Objective: one of 9 crystals that contain selenium with a minimum direct gap of 4.61 eV, to within 0.04 eV. Method: PBE in SIESTA 5.4.2, one candidate per run.

The following table lists the known mean atomic mass of each candidate.

| candidate | mean atomic mass (u) |
|---|---|
| Sn4SeS7 (R3m) | 64.9 |
| Pb3TeSeS (Imm2) | 143.4 |
| Cs2Zn3SeN2 (P6/mmm) | 71.1 |
| Zn5TeSe3S (Imm2) | 72.3 |
| MgZn3TeSe2S (Pm) | 67.3 |
| Zn4TeSeS2 (P3m1) | 66.5 |
| CdHgSeS (P3m1) | 106.0 |
| BeSe (wurtzite) | 44.0 |
| Zn4Se3S (Cm) | 66.3 |

Earlier results for crystals that contain selenium show that a higher mean atomic mass mostly accompanies a smaller minimum direct gap. This trend guides the choice of candidates.

The search starts with Zn4Se3S: 1.41 eV.

The last value lies below the target. Moving to a lower mean atomic mass, BeSe (44.0 u) is calculated, and 4.62 eV is obtained.

BeSe meets the target with 4.62 eV (target 4.61 eV), after two runs.